**Search over biaxial strain in the (0001) plane for a target volume per atom in Al2S3 (R-3c)**

Objective: a volume per atom of 18.00 Å³ ± 0.04 Å³ for Al2S3 (R-3c), reached by adjusting the biaxial strain in the (0001) plane. Method: SevenNet-l3i5, run in SevenNet. The available settings are limited to 0, +1, +2 and +3 %, and no runs are possible in between.

The initial calculation is made at 0 % and returns 17.54 Å³. The result so far is too low, and stretching a crystal usually gives it more volume. On that basis the search continues with +1 %, which returns 17.77 Å³. A straight line through the last two runs reaches the target at about +2.0 %. The nearest available setting, +2 %, gives 18.01 Å³. The search ends here, since the result is close enough to the target. Total: three runs.